Using PBEsol in VASP, we search for the biaxial strain in the (100) plane at which the density of Y2MgNiAg (Cmmm) lies within 0.01 g/cm³ of 5.50 g/cm³. In this exercise the calculations can be carried out only at the settings 0, +1.5, +3 and +4.5 %, so the answer must be chosen from among these values.

The first run, at 0 %, gives 5.70 g/cm³. At this stage the value is too high. It is known that stretching a crystal usually lowers its density, and so the setting +3 % should bring the value closer to the target. The run gives 5.50 g/cm³. Since this is close enough to the target of 5.50 g/cm³, no further runs are needed.